# Search for the shear strain between [100] and [001] that yields a specified minimum direct gap in Al2AsP (P-4m2)

Runs at different values of the shear strain between [100] and [001] were performed with PBEsol in FLEUR in order to bring the minimum direct gap of Al2AsP (P-4m2) to 1.33 eV, within 0.01 eV. Structural relaxation was carried out with PBE before the calculations reported here. Only the settings 0, +1.5, +3 and +4.5 % could be sampled in the runs.

The initial run is performed at 0 % and gives 1.37 eV.

With the first run placed at the extreme setting and its value too high, all remaining candidates lay on one side. Of these, +3 % was calculated next and yielded 1.27 eV.

A straight line through the last two results reaches the target at about +1.2 %. The nearest available setting, +1.5 %, gives 1.33 eV.

The result therefore agrees with the target of 1.33 eV within the tolerance, so no further runs were made. In total, three runs were required.